## Finding a wanted elastic constant C11 among crystals of two elements

The task is to find, among 15 crystals of two elements, a crystal with an elastic constant C11 of 43 GPa, within 10 GPa. Each candidate is calculated in turn with vdW-DF-cx in SIESTA. Earlier work has given us the volume per atom for all candidates, shown in the following table.

```
candidate             volume per atom (Å³)
MgTe (rock salt)                     26.61
PtTe2 (CdI2 type)                    25.19
SnTe2 (R-3m)                         31.69
InP (zinc blende)                    26.11
Mg2Ge (antifluorite)                 22.16
HfS2 (CdI2 type)                     21.85
AlN (wurtzite)                       10.61
Sn3N4 (Fd-3m)                        13.81
CoSi2 (fluorite)                     12.81
MgSe (wurtzite)                      27.05
GeS2 (I-42d)                         22.62
MgI2 (CdI2 type)                     34.14
WS2 (R3m)                            17.67
CuIr (WC type)                       13.18
ZrS2 (CdI2 type)                     21.76
```

We let earlier results for crystals of two elements guide the choice. In those, the ones with a larger volume per atom mostly have a lower elastic constant C11.

For Mg2Ge, the first candidate, we obtain 113 GPa.

That is too high, so the next candidate should have a larger volume per atom: InP, with 26.11 Å³. It gives 90 GPa.

We need to come down, so we try a larger volume per atom: MgSe at 27.05 Å³, which gives 66 GPa.

Too high. We move to SnTe2, whose volume per atom is larger at 31.69 Å³, and get 61 GPa.

With the result above the target, the next choice is MgI2, which has a larger volume per atom of 34.14 Å³. Its result is 49 GPa.

This crystal is the one we were looking for, and the search stops here.